For GaInCuO4 (R3m), the question is what strain along [0001] under uniaxial stress gives a transverse strain of −0.560 %, within 0.080 %. Runs at different settings were calculated in SevenNet 0.13.0 with SevenNet-l3i5. Only a fixed set of settings is available for the runs, namely -2, -1, +1 and +2 %.

The value at −2 %, the first setting tried, is 0.802 %. At this stage the value is too high. Since a crystal that is stretched in one direction usually shrinks across it, the search moved to −1 %, and the calculation there gave 0.398 %. The last two results suggest, using a straight line, that the target lies at about +1.4 %. The run at +1 %, the nearest available setting, gives −0.394 %. Since the last step was in the right direction but too small, the next run is made at +2 %. The value there is −0.777 %. No setting gives a result within the tolerance. The settings +1 % and +2 % are next to each other, and the target of −0.560 % falls between their results. Of the two, +1 % comes closest with −0.394 %, and a linear interpolation places the target at roughly +1.4 %.